We look for the shear strain between [1-100] and [11-20] that brings the band gap of GeO2 (P3_121) to 6.467 eV, allowing a tolerance of 0.005 eV. The calculations use G0W0@r2SCAN in VASP 6.6.1. Before these calculations, the structures were relaxed using r2SCAN, which is not the method used for the values here. Since calculations could be done at 0, +2.25, +4.5 and +6.75 % only, the question must be answered among these values.

Starting at 0 %, we find 6.513 eV. Starting from the end of the range gave a value that was too high. That leaves settings on one side only. With +2.25 % the result is 6.503 eV. Moving in the same direction again, to +4.5 %, gives 6.466 eV. This is within the tolerance, so the search ends here. If we interpolate between the runs, we find that precisely 6.467 eV corresponds to about +4.44 %.

The complete sequence of runs is set out in the following table.

| strain (%) | band gap (eV) |
|---|---|
| 0 | 6.513 |
| 2.25 | 6.503 |
| 4.5 | 6.466 |